Finding a crystal with a chosen band gap among crystals that contain tin

Among 12 crystals that contain tin, one with a band gap of 2.608 eV (tolerance 0.100 eV) is sought. Candidates are calculated one after the other with PBE in FLEUR MaX-R8.1. Structural relaxation had been done separately, with PBEsol, prior to the calculations reported here.

Known values of the mean atomic mass for the candidates are collected in this table.

```
candidate      structure  mean atomic mass (u)
TiPdSn      half-Heusler                 91.00
Si7Sn               Amm2                 39.41
PbSnS2              R-3m                 97.51
GeSnO4            P2_1/c                 42.56
Sr2TiSnO6          Fm-3m                 43.78
LiAlSn2O6             R3                 36.73
AgAuPd2Sn2          P3m1                125.85
TiSnPb2O6           P4mm                 67.70
AuSn3         Cu3Au type                138.28
Mn3Ir3Sn2           P4mm                122.36
SiSn         zinc blende                 73.40
Ti3Sn2Sb2           C2/m                 89.22
```

Among crystals that contain tin, a higher mean atomic mass has mostly gone together with a smaller band gap in earlier results. The search uses this as a guide.

A first calculation, for Ti3Sn2Sb2, yields 0.000 eV. Since the value is too low, the next candidate is LiAlSn2O6, with a lower mean atomic mass of 36.73 u. Its result is 2.591 eV. The search is complete after two runs, with this crystal as the result.